The mean nearest-neighbour distance of InP (zinc blende) is to be brought to 2.540 Å, within 0.004 Å. The required pressure is found by runs with GFN1-xTB, done in tblite. Calculations can be carried out at 0, 2, 4 and 8 GPa, and at no other settings.

The starting point is 8 GPa. There, 2.509 Å is found.

The present value is too low. The side to search is set by a known relation: pressure usually brings the atoms closer together. Accordingly 4 GPa is used. It yields 2.543 Å. The result is close enough to 2.540 Å, and the search is complete.